Aim: find the pressure at which K2Hg2BiSb (P-6m2) has a mean nearest-neighbour distance of 3.0652 Å (tolerance 0.0040 Å). Method: PBEsol, run in GPAW. We are restricted to 0, 1, 2 and 3 GPa. Any other setting cannot be run.

First run at 3 GPa: 3.0399 Å.

1 GPa next, because the value is too low and pressure usually brings the atoms closer together. Result: 3.0912 Å.

From a linear estimate the target lies at about 2.0 GPa. The run at 2 GPa, as near as is available, gives 3.0626 Å.

Result at 2 GPa is 3.0626 Å, which is within tolerance. Stopping here, three runs in all.

Each of the runs above appears in the following table, in chronological order.

| pressure (GPa) | mean nearest-neighbour distance (Å) |
|---|---|
| 3 | 3.0399 |
| 1 | 3.0912 |
| 2 | 3.0626 |